Among 12 crystals that contain niobium, one with a formation energy of -0.960 eV/atom, within 0.070 eV/atom, is sought. The formation energy is calculated for one candidate at a time at the r2SCAN level with the unnamed plane-wave code. The mean nearest-neighbour distance of each candidate, as known from earlier calculations, is listed in the following table.

| candidate | structure | mean nearest-neighbour distance (Å) |
|---|---|---|
| Hf2Nb4C3 | C2/m | 2.2039 |
| Hf2Ti2NbN5 | Imm2 | 2.1776 |
| NbAuN2 | R-3m | 2.0649 |
| Zr2Ta3NbN6 | P-6m2 | 2.2110 |
| Nb2W2CN | P4mm | 2.1707 |
| NbMoN2 | R-3m | 2.1834 |
| NbCo2Mo | Cmmm | 2.6383 |
| Nb2PC | P6_3/mmc | 2.3158 |
| NbVSi | P3m1 | 2.4488 |
| ScNb2VB4 | Amm2 | 2.0963 |
| Nb5Co4W | P4/mmm | 2.6619 |
| YNbO4 | I4_1/a | 1.9508 |

Earlier results for crystals that contain niobium show that a larger mean nearest-neighbour distance mostly goes with a higher formation energy, and this trend is used to guide the choice of candidates.

A value of 0.035 eV/atom is obtained for NbVSi, the first candidate. Since this result is too high, a crystal with a smaller mean nearest-neighbour distance is selected next: Zr2Ta3NbN6, with 2.2110 Å, which gives -1.449 eV/atom. Linear estimation based on the last two results indicates a mean nearest-neighbour distance of roughly 2.2894 Å. The candidate nearest to this, Nb2PC at 2.3158 Å, results in -0.919 eV/atom. This crystal is therefore the one sought, and the search was ended after three runs.